### Picking a crystal from films with (110) faces by its electron affinity

This page records a search among 9 films with (110) faces for an electron affinity of 4.188 eV (tolerance 0.060 eV). Calculations were done one by one with PBEsol in GPAW.

For each candidate, the band gap from earlier calculations is as follows.

```
candidate     crystal structure                    film  band gap (eV)
Mg3ZnO4(110)             P4/mmm                   4.2 Å            2.3
MgSe(110)           zinc blende                   8.4 Å            2.8
AlCuTe2(110)              I-42d                   8.5 Å            0.8
NaF(110)              rock salt                  13.1 Å            5.0
CuCl(110)           zinc blende                  13.1 Å            1.1
HfSiO4(110)            I4_1/amd                   4.6 Å            4.0
MgO(110)                      –  7 Å, Mg at the surface            1.9
MgS(110)              rock salt                  20.1 Å            1.8
Cs2NiO2(110)             I4/mmm                   9.2 Å            1.0
```

For films with (110) faces, earlier results point to a pattern: a larger band gap usually comes with a smaller electron affinity. That is what I went by here.

For MgO(110), the first one I calculated, the electron affinity is 2.702 eV.

That is too low, so next is a crystal with a smaller band gap: AlCuTe2(110), with 0.8 eV. It gives 4.202 eV.

This crystal fits the target within the tolerance, and I stopped the search after two runs.